Finding the strain along [001] under uniaxial stress at which RuO4 (C2/c) reaches a set volume per atom

Goal: a volume per atom of 15.24 Å³ for RuO4 (C2/c), within 0.01 Å³, by adjusting the strain along [001] under uniaxial stress. All runs use rev-vdW-DF2 in VASP. The available settings are -1.6, -0.8, 0, +0.8 and +1.6 %. I cannot run the calculation at any other value.

I start at 0 %, which gives 15.30 Å³.

The value so far is too high. Since stretching a crystal usually gives it more volume, I moved to -0.8 %, which gave 15.24 Å³. The value is within the tolerance, which completes the search in two runs.